We searched among 11 crystals of space group P-6m2 that contain hydrogen for one with a volume per atom of 19.2 Å³, within 0.7 Å³, calculating the volume per atom with PBE in VASP 6.6.1 for one candidate at a time. The known values of the mean atomic mass for the candidates are collected in the following table.

| candidate | mean atomic mass (u) |
|---|---|
| Al2H | 18.3 |
| MnH4 | 11.8 |
| MgZrH4 | 19.9 |
| In2SiH2 | 51.9 |
| Tl3Ge2H | 126.6 |
| ZnH4O3 | 14.7 |
| AlH4 | 6.2 |
| Sn5H | 99.1 |
| Hf2H5 | 51.7 |
| Zr2H3 | 37.1 |
| SnH5 | 20.6 |

Earlier results for crystals of space group P-6m2 that contain hydrogen show that those with a higher mean atomic mass mostly also have a larger volume per atom, and this trend guided the choice among the candidates.

The initial calculation, for SnH5, gives 9.8 Å³. The value falls short of the target, and we therefore selected In2SiH2, whose mean atomic mass of 51.9 u is higher. Its calculation gives 19.6 Å³. For In2SiH2, we obtain 19.6 Å³, which meets the target, so no further candidates were calculated beyond the two runs already made.